We look for the pressure that brings the density of Zr3Si3N8 (C2) to 5.224 g/cm³, allowing a deviation of 0.020 g/cm³. Each run uses PET-OMAD-S+D3(BJ) in UPET. The available settings are 0, 4, 8 and 12 GPa, and no other values can be run.

The first run, at 0 GPa, gives 4.842 g/cm³. The value so far is too low. Since pressure raises the density, the next setting to try is 8 GPa, which gives 5.074 g/cm³.

A linear estimate based on the last two runs gives about 13.2 GPa. Running at the nearest setting, 12 GPa, yields 5.232 g/cm³. The search is therefore complete after three runs, with the result within the tolerance.

Here are all the runs in the sequence in which they were done.

| pressure (GPa) | density (g/cm³) |
|---|---|
| 0 | 4.842 |
| 8 | 5.074 |
| 12 | 5.232 |